The question is at which pressure the band gap of BaLiLaTeO6 (F-43m) reaches 3.40 eV, within 0.03 eV. Calculations with PBE in VASP 6.6.1 answer it. Calculations are available only at 0, 4, 8 and 16 GPa.

At 16 GPa, the first run yields 3.70 eV.
The first run, at the extreme end of the available settings, gives a value above the target, so only the settings on one side remain. The next is 4 GPa, which gives 3.24 eV.
A straight line through the last two runs reaches the target at about 8.2 GPa. The nearest available setting, 8 GPa, gives 3.41 eV.
This falls within the tolerance, which concludes the search.

The runs described above are listed below in the order in which they were made.

```
pressure (GPa)  band gap (eV)
16                       3.70
4                        3.24
8                        3.41
```